We want to find, among 9 crystals of space group F-43m that contain tungsten, a crystal whose density of states near the Fermi level is 0.532 states/eV per atom, allowing 0.040 states/eV per atom. The density of states near the Fermi level is calculated for one candidate after another with PBE in FLEUR MaX-R8.1. Before these calculations, the structures had been relaxed with a different method, PBEsol.

We already know the mean atomic mass of all candidates, as follows.

```
candidate  mean atomic mass (u)
NbCo4W                     85.4
TaW2Mo                    161.1
TaNbW2                    160.4
TiNiWMo                    96.6
TaRuWMo                   140.5
TiNiCuW                    88.5
TaVRuW                    129.2
TiNiRuW                    97.9
TiCo4W                     77.9
```

In earlier results for crystals of space group F-43m that contain tungsten, the mean atomic mass and the density of states near the Fermi level mostly move in opposite directions: a higher mean atomic mass tends to come with a lower density of states near the Fermi level. This informs which candidate we take. Our first choice is TiNiCuW. The result is 1.380 states/eV per atom. Since the value is too high, we pick a candidate with a higher mean atomic mass. That is TaRuWMo, at 140.5 u, which yields 0.758 states/eV per atom. A straight line through the last two results puts the target at a mean atomic mass of about 159.4 u. Of the remaining candidates, TaNbW2 comes nearest (160.4 u), and it gives 0.655 states/eV per atom. Too high. The next candidate, TaW2Mo, has a higher mean atomic mass of 161.1 u and gives 0.411 states/eV per atom. Here the search comes to an end, and without a result. What the computations and the guiding rule tell us is that the mean atomic mass of the wanted crystal lies between 160.4 u and 161.1 u. None of the candidates still untried sits in that range. For reference, the closest we got was 0.411 states/eV per atom, for TaW2Mo, across four runs in total.